The share of As replaced by Sb is varied until the density of Ga2In3As2P3 (Cm) comes to 5.06 g/cm³, within 0.01 g/cm³. The runs use PET-MAD-S 1.6 in UPET. The available settings are 0, 25, 50, 75 and 100 %, and no others can be run.

A first run at 50 % gives 5.00 g/cm³. The value is too low. With only one run the direction is unknown, so the next run is at 25 %. It gives 4.95 g/cm³.

A straight line through the last two runs reaches the target at about 80 %. The nearest available setting is 75 %, which gives 5.02 g/cm³. The last step went the right way but not far enough. The next run, further on at 100 %, gives 5.06 g/cm³. This is within the tolerance. The search is complete.